Matching a set minimum optical phonon frequency within crystals of space group R3c

Using MACE-MPA-0 in MACE 0.3.16, the minimum optical phonon frequency is calculated candidate by candidate until one of the 14 crystals of space group R3c comes within 3.0 cm⁻¹ of 181.4 cm⁻¹. Known values of mean atomic mass for all candidates are listed here.

<table>
<tr><th>candidate</th><th>mean atomic mass (u)</th></tr>
<tr><td>ZrCdO3</td><td>50.33</td></tr>
<tr><td>NaTaO3</td><td>50.39</td></tr>
<tr><td>YInO3</td><td>50.34</td></tr>
<tr><td>LiTaO3</td><td>47.18</td></tr>
<tr><td>LaYO3</td><td>55.16</td></tr>
<tr><td>CrFeO3</td><td>31.17</td></tr>
<tr><td>AlFeO3</td><td>26.16</td></tr>
<tr><td>TiInO3</td><td>42.14</td></tr>
<tr><td>GaInO3</td><td>46.51</td></tr>
<tr><td>NaNbO3</td><td>32.78</td></tr>
<tr><td>ZnSiTe3</td><td>95.25</td></tr>
<tr><td>BiFeO3</td><td>62.56</td></tr>
<tr><td>AlInO3</td><td>37.96</td></tr>
<tr><td>LiBiO3</td><td>52.78</td></tr>
</table>

For crystals of space group R3c, earlier results suggest that the minimum optical phonon frequency is mostly lower where the mean atomic mass is higher. Candidates are chosen with this in mind.

Starting with BiFeO3, the calculation gives 82.2 cm⁻¹. With the result too low, CrFeO3 follows, having a lower mean atomic mass of 31.17 u. It gives 147.7 cm⁻¹. Since the value is below the target, a candidate with a lower mean atomic mass is chosen: AlFeO3, at 26.16 u. Its result is 179.8 cm⁻¹. That makes it the crystal sought, and the search stops after three runs.